Screening crystals of space group P-4m2 for a wanted value of the basal-plane product of resistivity and mean free path

Which of 12 crystals of space group P-4m2 has a basal-plane product of resistivity and mean free path of 7.143 ×10⁻¹⁶ Ω m², within 0.300 ×10⁻¹⁶ Ω m²? The basal-plane product of resistivity and mean free path is calculated for one candidate at a time with PBEsol in VASP. The table below summarises the volume per atom for each candidate, taken from earlier calculations.

| candidate | volume per atom (Å³) |
|---|---|
| In2Ni2SnSb | 19.6 |
| TaNbC2 | 13.8 |
| Zr2AlSb3 | 22.1 |
| In2Cu2SnSb | 21.4 |
| Zr2GaSb3 | 21.9 |
| WSiGe2 | 21.9 |
| In2Ag2SnSb | 24.4 |
| Zr2CuSb3 | 21.4 |
| ZrTaC2 | 14.9 |
| TaSiC2 | 12.2 |
| Zr2PdSb3 | 21.8 |
| WSiC2 | 11.7 |

For crystals of space group P-4m2, earlier results suggest that the volume per atom and the basal-plane product of resistivity and mean free path mostly rise together. Candidates with a larger volume per atom are therefore expected to have a larger basal-plane product of resistivity and mean free path.

Starting with Zr2PdSb3, the calculated basal-plane product of resistivity and mean free path is 14.629 ×10⁻¹⁶ Ω m².

Because the last result exceeds the target, WSiC2 is taken next for its smaller volume per atom of 11.7 Å³. Its result is 7.032 ×10⁻¹⁶ Ω m².

This value satisfies the tolerance, and the search among the crystals stops with this one.